## LaBi (rock salt): the share of Bi replaced by Sb at which a target density is reached

It is to be determined at which share of Bi replaced by Sb a density of 6.2 g/cm³ ± 0.1 g/cm³ is obtained for LaBi (rock salt). PBE calculations are run in the unnamed code for this. Runs may be carried out at 0, 25, 50, 75 and 100 %, and at no other settings.

A first run at 0 % gives 7.8 g/cm³.

Too high a value was returned by the first run, made at an extreme setting. This left settings on a single side, of which 50 % was taken next. It gave 7.0 g/cm³.

The last two runs are joined by a straight line, which meets the target at about 100 %. The nearest setting, 100 %, gives 6.2 g/cm³.

With this, the target of 6.2 g/cm³ is met within the tolerance, and the search is ended.